For NiAs2 (Pnnm), the task is to tune the biaxial strain in the (001) plane until the mean nearest-neighbour distance is 2.3421 Å to within 0.0020 Å. The calculations were done with PBEsol in VASP. Runs are limited to -1.6, -0.8, 0, +0.8 and +1.6 %, and no other settings are available.

Starting at −0.8 %, the result is 2.3165 Å. As the value is too low and stretching a crystal usually moves its atoms apart, the search shifts to +0.8 %. That run gave 2.3420 Å. Good enough, as it's inside the tolerance, and the search ends there.